## Transverse strain of Ti4In2CN (P-3m1) as a function of strain along [11-20] under uniaxial stress

Calculations with MACE-MPA-0 in MACE are used to find the strain along [11-20] under uniaxial stress at which the transverse strain of Ti4In2CN (P-3m1) comes to -0.52 %, allowing a deviation of 0.07 %. The available settings are restricted to -3, -1.5, +1.5 and +3 %, and no intermediate values can be computed.

The initial run is made at -1.5 %. It gives 0.37 %. The value obtained so far is too high. Since a crystal that is stretched in one direction usually shrinks across it, the next run is made at +1.5 %, which gives -0.37 %. Proceeding further in the same direction, the next run is made at +3 %. It gives -0.73 %. The search ends without a setting that satisfies the tolerance. The closest result, -0.37 %, belongs to +1.5 %. The target of -0.52 % lies between the results for +1.5 % and +3 %, and a straight line between them meets it at about +2.1 %.